We look for the biaxial strain in the (100) plane that gives NiPd2PtSi2 (P-4m2) an in-plane stress of −1.95 GPa, within 0.40 GPa. Each run is a PBEsol calculation in GPAW. Runs were possible at a fixed set of settings only. These were -1.5, -0.75, +0.75 and +1.5 %.

The first run is at +0.75 %. It gives 1.66 GPa. It is known that more stretching needs more tensile stress. With the value too high, the search turns to −0.75 %. The result there is −2.03 GPa.

The target is reached, and the search ends after two runs. The runs suggest, by interpolation, that −1.95 GPa itself is reached at about −0.717 %.